**Candidates among crystals that contain niobium for a set formation energy**

r2SCAN calculations in VASP are run on 10 crystals that contain niobium, one at a time, until one shows a formation energy of -1.40 eV/atom within 0.10 eV/atom. Each candidate's mean nearest-neighbour distance is already available from earlier calculations, as shown here.

| candidate | mean nearest-neighbour distance (Å) |
|---|---|
| ZrNbO4 (P-4m2) | 2.053 |
| Ti4NbW2MoSi8 (Amm2) | 2.583 |
| TiNb5N6 (R32) | 2.190 |
| Ti2NbW3N6 (P3m1) | 2.165 |
| Hf5NbC3 (P31m) | 2.242 |
| Y3NbO7 (Cmmm) | 2.091 |
| Nb3VO8 (Cmmm) | 2.000 |
| Ta3Nb2VN6 (P3) | 2.070 |
| Na2TaNbO6 (Fm-3m) | 2.137 |
| NbMoCN (R3m) | 2.141 |

Earlier calculations on crystals that contain niobium show mean nearest-neighbour distances and formation energies rising mostly together: a larger mean nearest-neighbour distance tends to come with a higher formation energy. The search relies on this.

The search starts with Y3NbO7, which yields -3.66 eV/atom. This is too low, so the next candidate has a larger mean nearest-neighbour distance: Hf5NbC3, at 2.242 Å. It gives -0.75 eV/atom. A linear estimate from the last two results places the target near a mean nearest-neighbour distance of 2.208 Å. The closest candidate left is TiNb5N6, at 2.190 Å, which yields -1.44 eV/atom. This crystal is the match, and the search concludes.